## Target density of states near the Fermi level for TiSe3 (P2_1/m): search over share of Se replaced by Te

Calculations with LDA in GPAW are used to determine the share of Se replaced by Te at which the density of states near the Fermi level of TiSe3 (P2_1/m) equals 0.32 states/eV per atom, within 0.01 states/eV per atom. The calculations used structures previously relaxed with r2SCAN+D3(BJ). Calculations are available only at the following settings: 0, 33.3, 50, 83.3 and 100 %.

Run 1 is made at 100 % and gives 0.40 states/eV per atom. The first run used the extreme setting at one end of the available range, and its value was already too high. Only settings on one side of it could therefore bring the value down, and the next run used 50 %, which gave 0.32 states/eV per atom. This meets the target within the tolerance. In total, two runs were needed.